Goal: among 11 films with (100) faces, one with an electron affinity of 4.08 eV, within 0.10 eV. Candidates run one by one with SCAN in VASP 6.6.1. Structures were relaxed beforehand with PBEsol.

The band gap of each candidate is known from earlier calculations.

| candidate | crystal structure | film | band gap (eV) |
|---|---|---|---|
| LiBeAs(100) | P4/nmm | 3.7 Å | 1.778 |
| RbLiSe(100) | P4/nmm | 6.8 Å | 2.366 |
| ZrO2(100) | – | 8 Å, O at the surface | 4.037 |
| Ga3Sb2As(100) | I-4m2 | 10.6 Å | 0.493 |
| NbNO(100) | I4_1md | 3.9 Å | 2.191 |
| Mg3H2Cl4(100) | – | 7 Å, Cl at the surface | 5.049 |
| Si5Ge(100) | Imm2 | 7.8 Å, H-capped | 1.445 |
| GaInSeS(100) | Pmn2_1 | 7.7 Å | 1.382 |
| Sc2GeTe4(100) | I-4m2 | 8.7 Å | 0.563 |
| Si2GeN4(100) | P2_1/m | 13.5 Å | 1.424 |
| Bi2SO2(100) | I4/mmm | 3.8 Å | 1.831 |

Among films with (100) faces, a larger band gap has mostly gone with a smaller electron affinity in earlier results. The choice follows this.

RbLiSe(100) first: 1.80 eV.

The value lies below the target, and a candidate with a smaller band gap is taken: Sc2GeTe4(100) (0.563 eV), which gives 4.14 eV.

That meets the target. The search ends with this crystal after two runs.